At which biaxial strain in the (100) plane does the volume per atom of BaTiO3 (Amm2) come to 12.43 Å³, within 0.03 Å³? This question is addressed by PET-OMAD-S calculations performed with UPET 0.3.1. No settings other than -2, -1, 0, +1 and +2 % were included in the calculations.

The first calculation, at 0 %, gives 12.78 Å³.

The present value is too high. Because stretching a crystal usually gives it more volume, the appropriate next setting is -2 %, and this yields 12.44 Å³.

The result agrees with 12.43 Å³ to within the tolerance, so the search ends here, after two runs in total.